### Search over thickness of a film with (100) faces for the density of states near the Fermi level of TiCu (P4/nmm)

Question: at which thickness of a film with (100) faces does the density of states near the Fermi level of TiCu (P4/nmm) reach 0.86 states/eV per atom, within 0.01 states/eV per atom? The answer is obtained from PBEsol calculations in GPAW 26.7.0. The calculations used structures previously relaxed with PBE. Calculations are available only at 4.7, 6.3, 7.8 and 9.4 Å.

Run 1: 4.7 Å, result 1.14 states/eV per atom. The value from the first run, taken at the outermost setting, was too high. This left one side of the range open, and 6.3 Å was tried next, with the result 1.10 states/eV per atom. Since the change was in the right sense but too small, 7.8 Å is tried next, giving 0.99 states/eV per atom. Right direction, insufficient step. Continuing to 9.4 Å gives 0.86 states/eV per atom. This satisfies the tolerance for the target value 0.86 states/eV per atom, and the search ends after four runs.